This section seeks the strain along [001] under uniaxial stress that brings the minimum optical phonon frequency of SrCaO4 (I422) to 166.8 cm⁻¹ within 0.9 cm⁻¹, using a series of PBEsol calculations in the unnamed plane-wave code. The set of settings at which calculations were possible is limited to -1.5, 0, +1.5 and +3 %.

A first run is made at 0 %, giving 162.5 cm⁻¹. As the value is too low and the direction of change is not yet known, a further calculation is performed at +3 %. It gives 148.3 cm⁻¹. The last two results, joined by a straight line, indicate a setting of about −0.9 %. The next run uses the closest available value, −1.5 %, and gives 166.7 cm⁻¹. Since this agrees with the target of 166.8 cm⁻¹ to within the tolerance, the search concludes after three runs.